The task in this entry is to find the biaxial strain in the (010) plane at which the density of Sr4ZrTi3O12 (Pmmm) comes to 5.029 g/cm³, with a tolerance of 0.005 g/cm³. I use rigid-ion Morse in LAMMPS. Calculations can be done at -0.5, 0, +0.5 and +1 % and at no other settings.

At 0 % the result is 5.094 g/cm³. So far the result is too high. It is known that stretching a crystal usually lowers its density. This points me to +1 %, and that run gives 5.026 g/cm³.

The result falls inside the tolerance, and I stop the search at this point. Exactly 5.029 g/cm³ would, by interpolation between the runs, lie at about +0.956 %.